This study identifies, by calculation, the pressure required for the lattice parameter a of ZrSnS4 (P2/m) to equal 5.4578 Å within 0.0070 Å. All runs use LDA as implemented in CP2K 2026.2. Runs are available exclusively at 0, 0.5, 1, 1.5 and 2 GPa, and no intermediate settings were examined.

An initial run at 0 GPa yields 5.5743 Å. The present value is too high. Because pressure usually shortens the lattice parameters, the appropriate next setting is 0.5 GPa, and this yields 5.5290 Å.

A straight line through the last two runs reaches the target at approximately 1.29 GPa. The nearest available setting, 1.5 GPa, gives 5.4566 Å. The result agrees with 5.4578 Å to within the tolerance, so the search ends here, after three runs in total.